## Selection by effective hole mass among crystals of three elements

Among 9 crystals of three elements, the one with an effective hole mass of 0.82 mₑ, within 0.05 mₑ, is sought. Candidates are calculated one after another with PBEsol, using ABINIT.

The band gap of each candidate, known from earlier calculations, is listed in the following table.

| candidate | band gap (eV) |
|---|---|
| Ga5AsP4 (Imm2) | 1.32 |
| Al5C3N (P6_3/mmc) | 1.34 |
| MgZn2S3 (P3m1) | 2.26 |
| Be4TeSe3 (P-43m) | 1.85 |
| Al5GaSb6 (P3m1) | 0.49 |
| Ca3PH3 (Pm-3m) | 2.24 |
| LaScO3 (R-3c) | 4.06 |
| PtAsN (P2_13) | 0.79 |
| GeSnO4 (P-42_1m) | 0.93 |

Among crystals of three elements, earlier calculations indicate that those with a larger band gap generally also have a larger effective hole mass, and the selection was made on this basis.

1. The first calculation, for MgZn2S3, yields an effective hole mass of 0.44 mₑ.
2. This result is too low, so a crystal with a larger band gap is taken next: LaScO3, with 4.06 eV. It gives 0.83 mₑ.

As the result lies within the tolerance, the search ended with this crystal.